The lattice parameter a of ZrTiPb2O6 (P4/mmm) is to be brought to 4.0430 Å, within 0.0020 Å, by choice of the pressure. Runs at several settings are calculated with PBEsol in VASP 6.6.1. The runs are restricted to 0, 1.5, 3 and 4.5 GPa.

At 0 GPa, a value of 4.0547 Å is found in the first run. Because pressure usually shortens the lattice parameters, a value that is too high indicates on which side the next setting should lie. The setting 3 GPa was taken and yielded 4.0322 Å.

Linear estimation from the last two runs points to about 1.6 GPa, so 1.5 GPa is used as the nearest setting. This yields 4.0432 Å. With this, the target of 4.0430 Å is met within the tolerance, and the search is ended.